## Selecting among crystals that contain iron by maximum atomic spin moment

Among 11 crystals that contain iron, one with a maximum atomic spin moment of 2.61 μB, within 0.06 μB, is sought. Calculations use PBE in Quantum ESPRESSO, one candidate per run. The volume per atom of each candidate is known from earlier calculations and is listed below.

| candidate | volume per atom (Å³) |
|---|---|
| FeCoNiPd (Pmmm) | 12.369 |
| LiFeH4 (Cmmm) | 7.710 |
| LaFeO3 (P3m1) | 14.341 |
| Rb2KFeF6 (Fm-3m) | 18.434 |
| Fe3CoN (R3m) | 10.919 |
| Fe7Ni (Im-3m) | 11.662 |
| FeNiPtW (P4mm) | 13.664 |
| FePd (NiAs type) | 13.991 |
| Fe2Co2NiPt (P4/mmm) | 12.187 |
| Fe2CoNi (I-4m2) | 11.438 |
| Fe3Ni2 (C2/m) | 11.467 |

Earlier results for crystals that contain iron mostly pair a larger volume per atom with a larger maximum atomic spin moment. The next candidate is chosen on that basis. Fe3CoN is calculated first and gives 1.91 μB. The result is below target. Next is FeNiPtW, with a larger volume per atom of 13.664 Å³, giving 2.90 μB. From a straight line through the last two points, the target lies at a volume per atom of roughly 12.860 Å³. FeCoNiPd, with 12.369 Å³, comes closest and gives 2.95 μB. FeCoNiPd does not follow the rule of thumb. Its result moved away from the target, so volume per atom alone does not decide. To bring the value down, Fe3Ni2 (volume per atom 11.467 Å³, so smaller) is tried: 2.65 μB. The target is met within the tolerance, and this crystal ends the search.